This search targets a lattice parameter c of 9.0406 Å (within 0.0090 Å) for Al (P6_3/mmc), varying the pressure. All runs use r2SCAN in GPAW. Runs can be performed at 0, 1.5, 3 and 6 GPa, but not at any intermediate setting.

We start at 0 GPa, which gives 9.2195 Å. The value we have is too high, and pressure usually shortens the lattice parameters. This places the next run at 1.5 GPa, which returns 9.1691 Å. Drawing a straight line through the latest two points puts the target near 5.3 GPa. At 6 GPa, the closest setting, the result is 9.0417 Å. This is within the tolerance, so the search ends here after three runs.